The task is to find the strain along [010] under uniaxial stress at which ScAl2GaN4 (Pm) has a minimum direct gap of 3.11 eV, to within 0.01 eV. Calculations with PBEsol, performed in Quantum ESPRESSO, provide the answer. The setup permits calculations at 0, +0.75, +1.5 and +2.25 %, and no other values can be chosen.

Starting at 0 %, the value comes out as 3.18 eV. An initial value above the target, obtained at the limit of the range, left settings on only one side to try. Next was +0.75 %: 3.13 eV. The direction is correct, yet the step was too small. We proceed to +2.25 % and obtain 3.01 eV. The target is bracketed by the runs at +0.75 % and +2.25 %. A run at +1.5 %, which lies between them, gives 3.07 eV. The search ends without a setting that meets the tolerance. Between the neighbouring settings +0.75 % and +1.5 % the result passes the target of 3.11 eV, yet both results lie outside the tolerance. The best available is +0.75 %, which gives 3.13 eV, and a straight-line estimate puts the target at about +1.00 %.

The following table records each of the preceding runs, arranged in the order in which they were made.

```
strain (%)  minimum direct gap (eV)
0                              3.18
0.75                           3.13
2.25                           3.01
1.5                            3.07
```